Picking out one of the crystals of space group I4/mmm by its volume per atom

Among 10 crystals of space group I4/mmm, I'm looking for one whose volume per atom comes to 18.45 Å³, within 0.60 Å³. Method: PBEsol in VASP, one candidate per run.

For reference, the mean atomic mass of each candidate, known beforehand:

```
candidate  mean atomic mass (u)
Tl                       204.38
Sb                       121.76
Co                        58.93
CaSe                      59.52
SiO2                      20.03
Ir                       192.22
NbH                       46.96
BaRh2P2                   81.02
As                        74.92
Rh                       102.91
```

Earlier results for crystals of space group I4/mmm show that those with a higher mean atomic mass mostly have a larger volume per atom as well. That guides which candidate to try.

Candidate 1 is Sb, with a volume per atom of 26.31 Å³. Too high. Going to a lower mean atomic mass, I picked NbH (46.96 u), which gives 9.85 Å³. A straight line through the last two results puts the target at a mean atomic mass of about 86.04 u. Among the remaining candidates, BaRh2P2 comes nearest, at 81.02 u. It gives 19.30 Å³. The last two results, joined by a straight line, point to a mean atomic mass of about 77.96 u. Among the candidates left, As is nearest, with 74.92 u, and gives 18.84 Å³. This crystal fits the target of 18.45 Å³. The search ends here.